## Films with (0001) faces: locating a crystal with a prescribed work function

Among 15 films with (0001) faces, the aim was to find one with a work function of 3.64 eV within 0.08 eV. The work function was calculated for one candidate at a time with PBE in GPAW.

The table below gives the mean nearest-neighbour distance for each candidate, as obtained in previous calculations.

\begin{tabular}{lrrr}
\hline
candidate & crystal structure & film & mean nearest-neighbour distance (Å) \\
\hline
Ge2Pb3(0001) & – & 15 Å, Ge at the surface & 3.1485 \\
FeCo2(0001) & CdI2 type & 6.2 Å & 2.4947 \\
TaWSi4(0001) & – & 9 Å, W at the surface & 2.5523 \\
GeSnBr(0001) & – & 7 Å, H-capped, Br at the surface & 2.5025 \\
In2Ag(0001) & – & 7 Å, In at the surface & 2.9132 \\
GePb(0001) & – & 12 Å, Ge at the surface & 3.1131 \\
Ir(0001) & hcp & 6.7 Å & 2.7036 \\
TaSi2(0001) & P6\_222 & 15.4 Å & 2.5939 \\
Ge3Cl(0001) & – & 10 Å, H-capped, Cl at the surface & 2.3327 \\
Li3Ga2(0001) & R-3m & 18.4 Å & 2.6577 \\
Co2Ru(0001) & CdI2 type & 6.2 Å & 2.5415 \\
Al3Pt2(0001) & P-3m1 & 15.7 Å & 2.5548 \\
NaMo3Se3(0001) & P6\_3/m & 6.8 Å & 2.6262 \\
Lu(0001) & hcp & 21.9 Å & 3.3883 \\
LiAg2(0001) & P-3m1 & 20.5 Å & 2.7668 \\
\hline
\end{tabular}

Earlier results for films with (0001) faces had shown a tendency for those with a larger mean nearest-neighbour distance to have a smaller work function, and the search made use of this.

1. For FeCo2(0001), the first crystal calculated, the result was 4.91 eV.
2. The next candidate, In2Ag(0001), was chosen for its larger mean nearest-neighbour distance of 2.9132 Å, because the previous value was too high. It gave 3.68 eV.

This crystal was therefore the one sought, and the search ended.